# Crystals of three elements: locating a crystal by its mean nearest-neighbour distance

Calculations with MACE-MPA-0 in MACE, done one candidate at a time, were used to find which of 11 crystals of three elements has a mean nearest-neighbour distance of 3.252 Å, within 0.040 Å.

For guidance, the known mean atomic mass of every candidate is listed below.

\begin{tabular}{lrr}
\hline
candidate & structure & mean atomic mass (u) \\
\hline
TaRuO4 & Cmmm & 57.67 \\
VFeB8 & P2/m & 19.33 \\
PtRh5B6 & R32 & 64.54 \\
SnPb5Te6 & C2/m & 160.03 \\
In4NiCu & I422 & 96.92 \\
ScGaN2 & P-6m2 & 35.67 \\
Si5Ge5Pb2 & P3m1 & 76.50 \\
NbGe3O8 & P-4m2 & 36.57 \\
AlB3Sb4 & P-43m & 68.31 \\
Hf4AlGa3 & Pmmm & 118.76 \\
TiAl4W & F222 & 56.61 \\
\hline
\end{tabular}

The choice is guided by earlier results for crystals of three elements, where a higher mean atomic mass mostly came with a larger mean nearest-neighbour distance.

1. The first run, for ScGaN2, gives 2.060 Å.
2. The result is too low. Hf4AlGa3, whose mean atomic mass is 118.76 u and so higher, gives 2.939 Å.
3. A straight line through the last two results puts the target at a mean atomic mass of about 148.35 u. The closest remaining candidate is SnPb5Te6 (160.03 u), which gives 3.246 Å.

That is close enough to 3.252 Å to be within the tolerance, so this crystal is the one sought.